**Dependence of the basal-plane phonon-limited resistivity at 300 K of MoP (WC type) on pressure, with a search for a set value**

The aim is to find the pressure that brings the basal-plane phonon-limited resistivity at 300 K of MoP (WC type) to 12.55 μΩ cm within 0.06 μΩ cm, using r2SCAN calculations performed in the unnamed code. The available runs are restricted to the settings 0, 2, 4 and 6 GPa.

Starting at 6 GPa, the calculation returns 11.41 μΩ cm. Because the initial run was made at the extreme setting and its value was too low, the search could continue in one direction only. At 2 GPa the value is 12.13 μΩ cm. The last two results, joined by a straight line, reach the target at roughly -0.3 GPa. At 0 GPa, the nearest available setting, the result is 12.52 μΩ cm. This lies within the tolerance, and the search is complete after three runs.